**Tuning the band gap of HfSnO4 (Cmmm) by strain along [100] under uniaxial stress**

My aim in this section is to find the strain along [100] under uniaxial stress at which HfSnO4 (Cmmm) attains a band gap of 1.91 eV, to within 0.01 eV. The calculations were done with LDA, using Quantum ESPRESSO. The geometries come from an earlier relaxation with PBE. The available data are limited to the settings 0, +1, +2 and +3 %.

The run at 0 %, with which I began, gives 2.03 eV. I began at one end of the range of settings, and the result there was too high. All remaining candidates lie on the opposite side, so the second run uses +2 %. It gives 1.90 eV. With this result inside the tolerance, no further runs are needed. The search took two runs. An interpolation between the runs puts the setting for exactly 1.91 eV at roughly +1.85 %.